**Finding the pressure that gives CuH4C5SN3 (P2_1) a chosen volume per atom**

The aim here is a volume per atom of 11.097 Å³ for CuH4C5SN3 (P2_1), to within 0.090 Å³, by adjusting the pressure. Each trial is a calculation with r2SCAN+rVV10 in VASP 6.6.1. Only the following settings can be computed: 0, 2, 4 and 6 GPa.

The first run, at 4 GPa, gives 9.713 Å³.

With the current result too low, physics offers a clear hint: pressure lowers the volume per atom. Following that hint, the search moves to 2 GPa, which gives 10.254 Å³.

Following a straight line through the latest two runs leads to roughly -1.1 GPa. At 0 GPa, the closest setting, the value is 11.104 Å³.

The search ends at 0 GPa, where the result of 11.104 Å³ meets the target, after three runs.

A summary of all these runs, in the order in which they were made, is given in the table.

| pressure (GPa) | volume per atom (Å³) |
|---|---|
| 4 | 9.713 |
| 2 | 10.254 |
| 0 | 11.104 |